Target: volume per atom of 14.4 Å³ for BAs (zinc blende), within 0.1 Å³. Setting to vary: biaxial strain in the (111) plane. Calculations with PET-OMat-S in UPET 0.3.1. The available settings are -1.6, -0.8, 0, +0.8 and +1.6 %. Nothing in between can be run.

First calculation at 0 % gives 14.0 Å³. Value too low at this point. Stretching a crystal usually gives it more volume, so we try +1.6 % next. The run gives 14.4 Å³. This meets the target of 14.4 Å³. Done after two runs.